Band gap of ZnCd2C3N6 (C2/m) as a function of biaxial strain in the (010) plane

This search uses PBEsol in GPAW to find out at which biaxial strain in the (010) plane the band gap of ZnCd2C3N6 (C2/m) comes to 1.98 eV, within 0.01 eV. Runs can be done only at -1, 0, +1 and +2 %, and at no other settings.

We start at 0 %, which gives 2.16 eV. Since the result is above the target and one run cannot show the way, the next run is at +2 %. It comes out at 1.98 eV. Close enough to 1.98 eV, so no further runs are needed.